## Searching crystals that contain vanadium for a desired Young's modulus

Using LDA in Quantum ESPRESSO 7.5, we went through 9 crystals that contain vanadium one candidate at a time, looking for one with a Young's modulus of 568 GPa, within 20 GPa.

Each candidate's volume per atom is already available from earlier calculations, and we list these values here.

```json
[
  {"candidate": "VH2", "structure": "fluorite", "volume per atom (Å³)": 5.888},
  {"candidate": "Ti2VC3", "structure": "I4/mmm", "volume per atom (Å³)": 9.277},
  {"candidate": "Hf2VB6", "structure": "R-3m", "volume per atom (Å³)": 8.950},
  {"candidate": "VC", "structure": "rock salt", "volume per atom (Å³)": 8.542},
  {"candidate": "VRuSi", "structure": "half-Heusler", "volume per atom (Å³)": 14.773},
  {"candidate": "VMn", "structure": "CsCl type", "volume per atom (Å³)": 11.101},
  {"candidate": "VRu", "structure": "CsCl type", "volume per atom (Å³)": 12.808},
  {"candidate": "VMo", "structure": "CsCl type", "volume per atom (Å³)": 13.660},
  {"candidate": "VFe", "structure": "CsCl type", "volume per atom (Å³)": 11.063}
]
```

Among crystals that contain vanadium, a larger volume per atom has mostly gone together with a lower Young's modulus in earlier results. This trend guides which candidate we try next.

Calculating VMn first, we find a Young's modulus of 335 GPa.

To bring the result up, we pick a crystal with a smaller volume per atom, namely Hf2VB6 (8.950 Å³), and obtain 569 GPa.

That result lies within the tolerance, which makes this crystal the one sought. The search took two runs in total.